The task: find the biaxial strain in the (001) plane at which FeNi (P4/mmm) has a net spin moment per atom of 1.53 μB, give or take 0.01 μB. Each trial is a PBE calculation run in GPAW 26.7.0. The structures used here were relaxed beforehand with PBEsol. Only the settings -4.5, -3, -1.5 and 0 % are open to us, so we work with these.

Our first try is at 0 %, and it comes out at 1.57 μB. We began at one end of the range and got a value above the target. The search can only continue in one direction now. Trying −1.5 % gives 1.53 μB. That is close enough to the target of 1.53 μB, and we can stop.